## Determination of the biaxial strain in the (001) plane that yields a prescribed volume per atom in Fe2SbAs (Amm2)

At which biaxial strain in the (001) plane does the volume per atom of Fe2SbAs (Amm2) come to 15.264 Å³, within 0.020 Å³? This is determined below with PBEsol in the unnamed plane-wave code. The settings considered here are restricted to 0, +1, +2 and +3 %.

A first calculation at 0 % gives 14.992 Å³. It is known that stretching a crystal usually gives it more volume. With the current value too low, the calculation was therefore repeated at +1 %, which yielded 15.119 Å³. From a straight line through the two most recent results, the target is expected at about +2.1 %. The run is made at +2 %, the nearest available setting, and gives 15.267 Å³. This lies within the tolerance, and the search was concluded after three runs.